# Finding the pressure that gives MgCO3 (R-3c) the right basal-plane lattice thermal conductivity at 300 K

To settle which pressure yields a basal-plane lattice thermal conductivity at 300 K of 22.5 W/(m K) for MgCO3 (R-3c), within 0.3 W/(m K), a series of PBEsol calculations was run in VASP 6.6.1. Runs are available at 0, 3, 6 and 9 GPa and at no other settings.

The first run, at 0 GPa, gives 15.9 W/(m K).

The search began at the edge of the range, where the result turned out too low. That narrowed the options to settings on one side only, and the following run, with 3 GPa, gives 18.2 W/(m K).

A linear estimate from the last two runs points to roughly 8.6 GPa, so the next run uses the nearest available setting, 9 GPa, and yields 22.4 W/(m K).

This result is close enough to the target of 22.5 W/(m K), and the search stops.